## A target effective electron mass sought within crystals of space group Fm-3m that contain oxygen

The aim is to identify, among 11 crystals of space group Fm-3m that contain oxygen, one whose effective electron mass equals 0.30 mₑ within 0.01 mₑ. Each candidate is calculated separately in GPAW 26.7.0 using PBEsol. The band gap of each candidate is known from earlier calculations and is listed below.

| candidate | band gap (eV) |
|---|---|
| SrCaZr2O6 | 3.29 |
| NaSr2ClO6 | 1.20 |
| CaTi2GeO6 | 1.98 |
| Ca2NbAlO6 | 3.04 |
| ZrHfPb2O6 | 2.33 |
| Cs2NbSbO6 | 1.38 |
| GeAsO3 | 0.60 |
| Na6Te2ClO8F | 2.95 |
| YTaGe2O6 | 1.30 |
| Ba2LaAsO6 | 3.70 |
| SnAsO3 | 0.48 |

In earlier results for crystals of space group Fm-3m that contain oxygen, those with a larger band gap have, for the most part, a larger effective electron mass. The selection of candidates takes this into account. The initial calculation, for Ca2NbAlO6, returns 0.79 mₑ. That is too high, so the next candidate has a smaller band gap: SnAsO3, at 0.48 eV. It gives 0.24 mₑ. The straight line defined by the last two results meets the target at a band gap of approximately 0.76 eV. The next calculation is therefore for GeAsO3, whose band gap of 0.60 eV is the closest available, and it gives 0.25 mₑ. Too low. The search turns to NaSr2ClO6, whose band gap of 1.20 eV is larger, and finds 0.55 mₑ. After four runs, the search is closed without a result. The rule used to select candidates, taken together with the values already computed, places the required band gap between 0.60 eV and 1.20 eV. No untried candidate lies in this range. Of the crystals examined, GeAsO3 came nearest, with 0.25 mₑ.